### Finding the strain along [100] under uniaxial stress that gives Ga2PN (P-4m2) a chosen density

We want to find the strain along [100] under uniaxial stress at which Ga2PN (P-4m2) has a density of 4.848 g/cm³, give or take 0.005 g/cm³. To find it, we run PBE calculations in Quantum ESPRESSO 7.5. The available settings are limited to -3.6, -2.4, -1.2 and 0 %.

The first calculation is done at 0 %. It comes out at 4.787 g/cm³.
Our current value is too low, and stretching a crystal usually lowers its density. The search therefore moves to -1.2 %, which gives 4.817 g/cm³.
From a straight line through the previous two runs, the estimate is about -2.4 %. The next run is at -2.4 %, as near to it as we can get, giving 4.849 g/cm³.
That is within the tolerance, so the search ends here.

The following table gathers every run described so far, listed in the order they were made.

```
strain (%)  density (g/cm³)
0                     4.787
-1.2                  4.817
-2.4                  4.849
```